This section searches 10 films that contain selenium for one with an ionisation energy of 5.30 eV within 0.05 eV. Each candidate's ionisation energy is calculated in turn with r2SCAN, using VASP. The geometries used here are not relaxed with the same method as the properties. They come from an earlier relaxation with PBEsol.

The band gap of each candidate is known from earlier calculations and is listed below.

```
candidate,crystal structure,film,band gap (eV)
GeSnTeSe(010),R3m,8.4 Å,0.745
LaBiSe2O(101),P4/nmm,7.9 Å,0.269
Pb3TeSeS(110),I4mm,9.3 Å,0.905
Pb3TeSe2(010),P2_1/m,4.4 Å,1.653
Zn6Te5Se(100),C2,12.7 Å,2.129
Sn2Sb2Te4Se(010),Cm,6.1 Å,0.581
Hg2SeS(110),–,"9 Å, S at the surface",0.811
Sc2TeSeO(11-20),R3m,5.5 Å,1.660
Zn3Hg3Se4S2(100),–,"11 Å, S at the surface",1.308
Pb5SeS4(11-20),R-3m,8.4 Å,1.516
```

For films that contain selenium, previous results indicate that the ionisation energy is mostly higher where the band gap is larger, and the search makes use of this.

First to be calculated is Zn6Te5Se(100), with an ionisation energy of 5.46 eV. With the value above the target, a candidate with a smaller band gap is needed, and Sc2TeSeO(11-20) (1.660 eV) gives 5.27 eV. This is the crystal that was sought, and the search ends here.